## Selection among crystals of space group I-42d by band gap

The aim is to identify, among 9 crystals of space group I-42d, a crystal whose band gap is 1.31 eV within 0.04 eV. Candidates are calculated sequentially with PBEsol, using the unnamed code. The table below lists the volume per atom of each candidate, taken from earlier calculations.

| candidate | volume per atom (Å³) |
|---|---|
| BeCN2 | 6.1 |
| YCuTe2 | 31.9 |
| Ga2SiS | 21.3 |
| CuBS2 | 13.8 |
| MgGeBi2 | 34.0 |
| MgSiSb2 | 29.9 |
| MgGeAs2 | 24.6 |
| CaSiAs2 | 23.3 |
| NaGaTe2 | 33.0 |

Earlier results for crystals of space group I-42d show that those with a larger volume per atom mostly have a smaller band gap. This guides the choice of candidates.

1. For the first candidate, MgGeAs2, the band gap comes out as 0.68 eV.
2. This is below the target, so a crystal with a smaller volume per atom is taken next: Ga2SiS, with a volume per atom of 21.3 Å³. It gives 1.32 eV.

The value is within the tolerance of the target, so this is the crystal that was looked for, and two runs were needed.